## Finding the pressure that gives InCu3 (P-3m1) a set density

For InCu3 (P-3m1), the pressure that gives a density of 9.147 g/cm³, within 0.020 g/cm³, is sought with PET-OMAD-S calculations in UPET. Available settings for runs: 0, 2, 4 and 6 GPa, and none in between.

Run one: 0 GPa, with 8.824 g/cm³. So far the result is too low, and pressure raises the density. The search therefore moves to 2 GPa: 8.983 g/cm³.

On a straight line through the last two points, the target lies at about 4.1 GPa. A run at the nearest setting, 4 GPa, gives 9.144 g/cm³. That meets the target of 9.147 g/cm³ within tolerance. The search stops here, after three runs.